## Data on Zr2Pb4Sb2O13 (Imm2): strain along [100] under uniaxial stress and the resulting band gap

This section records a search for the strain along [100] under uniaxial stress that brings the band gap of Zr2Pb4Sb2O13 (Imm2) to 1.372 eV, with a tolerance of 0.005 eV. All runs use PBEsol in SIESTA 5.4.2. Each structure had first been relaxed with r2SCAN. Calculations are available only at the following settings: -3.6, -2.4, -1.2 and 0 %.

Starting at 0 %, the result is 1.464 eV. With the first value too high at an end of the available range, all remaining settings lie on one side of it. Next comes -2.4 %, at which the result is 1.438 eV.

Continuing in the same direction, the next run is made at -3.6 %, and gives 1.371 eV. This is within the tolerance, and the search ends after three runs.